This section describes a search over 9 films that contain gallium. The target is a work function of 3.97 eV, with a tolerance of 0.03 eV, and each work function is computed with PBE in GPAW 26.7.0, one candidate at a time. Earlier calculations provide the mean nearest-neighbour distance of every candidate, as summarized in the following table.

| candidate | crystal structure | film | mean nearest-neighbour distance (Å) |
|---|---|---|---|
| Li3GaIn(11-20) | R3m | 9.2 Å | 2.73 |
| V4GaS8(001) | F-43m | 9.8 Å | 2.30 |
| GaInBi2(11-20) | R-3m | 6.4 Å | 2.93 |
| Ga3Co(100) | P4_2/mnm | 6.3 Å | 2.40 |
| YGa2(11-20) | P6/mmm | 4.2 Å | 2.78 |
| LiHfGa(11-20) | P-6m2 | 6.6 Å | 2.63 |
| Ta2Al3Ga3(100) | – | 8 Å, Ga at the surface | 2.72 |
| GaCo(110) | CsCl type | 10.2 Å | 2.46 |
| NaLaGa8(010) | C2/m | 4.4 Å | 2.75 |

In films that contain gallium, as earlier results show, the work function mostly decreases as the mean nearest-neighbour distance becomes larger. This served as our guide in the search.

For GaCo(110), the first candidate, the calculated work function is 4.82 eV. To bring the value down, we take YGa2(11-20), which has a larger mean nearest-neighbour distance (2.78 Å). This gives 4.04 eV. Too high, so we move to a larger mean nearest-neighbour distance. The candidate GaInBi2(11-20) has 2.93 Å and gives 3.97 eV. This is the crystal we were looking for, so the search ends here.